For ScAlInN3 (P3m1), I need the strain along [0001] under uniaxial stress that brings the minimum direct gap to 0.94 eV, within 0.01 eV. The runs use PBEsol in VASP. Runs are possible at -2.4, -1.2, 0, +1.2 and +2.4 % only.

I start at -2.4 %. It gives 1.05 eV. Since the first run sat at an extreme setting and gave too high a value, only one direction is left to search. The next run used 0 %. It gave 0.99 eV.

A linear estimate gives about +2.0 %. I take +2.4 %, the nearest setting, and get 0.88 eV. A straight line through the last two runs reaches the target at about +1.1 %. The nearest setting available is +1.2 %, which gives 0.94 eV. That is within the tolerance, so I stop here.